## Screening of crystals that contain tellurium by minimum direct gap

This search looked among 8 crystals that contain tellurium for one with a minimum direct gap of 0.364 eV, within 0.030 eV, calculating one candidate after another with HSE03 in the unnamed plane-wave code. Before these calculations, the structures had been relaxed with PBEsol. The mean atomic mass of each candidate was already known and is listed below.

| candidate | mean atomic mass (u) |
|---|---|
| Ag2Bi2Te3S3 (Cm) | 111 |
| Pb4TeSe2S (P3m1) | 143 |
| SnPbTe2 (R-3m) | 145 |
| ZnCdHg4Te6 (Cm) | 145 |
| Mg4TeSe2S (P3m1) | 52 |
| Ge2Bi2Te5 (Cm) | 133 |
| Pb2Bi2Te5 (Cm) | 163 |
| Zn4TeSe2S (P3m1) | 72 |

Previous results for crystals that contain tellurium indicated that the minimum direct gap mostly fell as the mean atomic mass rose, those with a higher mean atomic mass having a smaller minimum direct gap. The search followed this.

First, ZnCdHg4Te6 was calculated: 0.430 eV. This was too high, so a crystal with a higher mean atomic mass came next: Pb2Bi2Te5, whose mean atomic mass was 163 u. It gave 0.364 eV. This crystal met the target within the tolerance, so the search ended here.